Selecting among crystals of space group P6_3/mmc by volume per atom

Among 9 crystals of space group P6_3/mmc, we searched for one with a volume per atom of 15.8 Å³, within 0.4 Å³, calculating the volume per atom with PBE in VASP for one candidate at a time. For all candidates, the mean atomic mass was available beforehand and is listed below.

```
candidate  mean atomic mass (u)
ZnC3                      25.35
Zr2Ti                     76.77
AsP2                      45.62
As3Se                     75.93
AlNi3                     50.77
AsH3                      19.49
CsPbSe3                  115.40
LiTa3                    137.45
Si3Ge2                    45.90
```

Among crystals of space group P6_3/mmc, a higher mean atomic mass had mostly gone with a larger volume per atom in earlier results, and this was used to select the next candidate. The search started with Zr2Ti and obtained 21.4 Å³. As the result was too high, ZnC3 followed, with a lower mean atomic mass of 25.35 u. It gave 12.3 Å³. A straight line through the last two results placed the target at a mean atomic mass of about 45.13 u. Of the remaining candidates, AsP2 came closest, with 45.62 u, and gave 20.8 Å³. The interval from 25.35 u to 45.62 u in mean atomic mass was indicated by the results and the search rule as the location of the wanted crystal. No untried candidate lay within it, so the search was closed. The closest computed value was that of ZnC3, 12.3 Å³.